### Screening crystals that contain aluminium for a target effective hole mass

Using optPBE-vdW in VASP, we look for a crystal with an effective hole mass of 0.48 mₑ, within 0.01 mₑ, among 8 crystals that contain aluminium. The candidates are calculated one by one. From earlier calculations we already know the minimum direct gap of every candidate. Here they are:

```
candidate   structure  minimum direct gap (eV)
NaAlTe2         I-42d                     2.14
NbAlO4       P2_12_12                     2.55
ZnAlPSe           R3m                     1.92
Zn2AlAuTe4      I-42m                     0.51
NaZn2AlTe4      I-42m                     1.09
Al5InAs6         C222                     1.27
Al5InP6          C222                     1.82
Zn2AlAgTe4      I-42m                     0.88
```

Earlier results tell us something useful here: among crystals that contain aluminium, the effective hole mass is mostly larger when the minimum direct gap is larger. The choice of candidates follows this trend.

The first candidate is NaZn2AlTe4, and its effective hole mass comes out as 0.29 mₑ. The value is too low, so we choose Al5InAs6, which has a larger minimum direct gap of 1.27 eV. The calculation gives 0.25 mₑ. With Al5InAs6, the result moved the wrong way. The rule of thumb does not always hold, so other things besides the minimum direct gap matter. The search continues. Since we are below the target, we move to a larger minimum direct gap and try Al5InP6, with a minimum direct gap of 1.82 eV. This gives 0.40 mₑ. The last two results, joined by a straight line, point to a minimum direct gap of about 2.11 eV. Among those left, NaAlTe2 is closest at 2.14 eV. It gives 0.48 mₑ. This is within the tolerance, so this crystal is the one we were looking for.